This workflow searches 11 films with (010) faces for one whose electron affinity equals 1.755 eV to within 0.100 eV, calculating candidates one after another with PBEsol in GPAW. Earlier calculations already provide the band gap for every candidate, and these values are collected in the following table.

```json
[
  {"candidate": "As2Te2S(010)", "crystal structure": "Cm", "film": "3.9 Å", "band gap (eV)": 1.2},
  {"candidate": "BaAg2SnSe4(010)", "crystal structure": "I222", "film": "3.7 Å", "band gap (eV)": 1.8},
  {"candidate": "Al2InSbAs2(010)", "crystal structure": "Imm2", "film": "8.5 Å", "band gap (eV)": 0.5},
  {"candidate": "Y3AlO6(010)", "crystal structure": "Cm", "film": "6.9 Å", "band gap (eV)": 3.1},
  {"candidate": "SiGe4Sn(010)", "crystal structure": "Imm2", "film": "6.2 Å, H-capped", "band gap (eV)": 1.0},
  {"candidate": "ZnCd3Se3S(010)", "crystal structure": "Cm", "film": "10.4 Å", "band gap (eV)": 1.5},
  {"candidate": "In2IBr(010)", "crystal structure": "Amm2", "film": "11.6 Å", "band gap (eV)": 1.2},
  {"candidate": "Na2CdSnSe4(010)", "crystal structure": "C2/m", "film": "6.0 Å", "band gap (eV)": 0.7},
  {"candidate": "K3Na2Cl5(010)", "crystal structure": "Immm", "film": "12.1 Å", "band gap (eV)": 5.0},
  {"candidate": "AlIn2Sb2P(010)", "crystal structure": "Cm", "film": "8.8 Å", "band gap (eV)": 1.0},
  {"candidate": "Al2InAs2P(010)", "crystal structure": "Cm", "film": "4.1 Å", "band gap (eV)": 1.8}
]
```

The choice is guided by earlier results for films with (010) faces, where the electron affinity is mostly smaller when the band gap is larger.

The first candidate is SiGe4Sn(010), whose electron affinity comes out as 3.516 eV.

Since the result lies above the target, a crystal with a larger band gap is taken next: Y3AlO6(010), at 3.1 eV, which gives 1.766 eV.

The result matches the target of 1.755 eV within the tolerance, so the search stops with this crystal.